# Finding the right strain along [001] under uniaxial stress for the volume per atom of SnSiO4 (I-4)

You wanted to know what strain along [001] under uniaxial stress brings the volume per atom of SnSiO4 (I-4) to 17.734 Å³, give or take 0.007 Å³. I ran r2SCAN calculations in GPAW to find out. I should mention that I'm limited to -3.6, -2.4, -1.2 and 0 %, and runs at any other setting aren't possible.

To begin with I did a run at 0 % and got 17.811 Å³.

Because stretching a crystal usually gives it more volume, a value that is too high tells you which side of the range to search. I therefore went to -1.2 % and got 17.783 Å³.

Going by a straight line through the two most recent runs, the target should lie near -3.3 %. I used the nearest available setting, -3.6 %, which gave 17.665 Å³.

A straight line through the last two runs reaches the target at about -2.2 %. The nearest available setting is -2.4 %, which gave 17.736 Å³.

That falls within the tolerance, so no further runs were needed.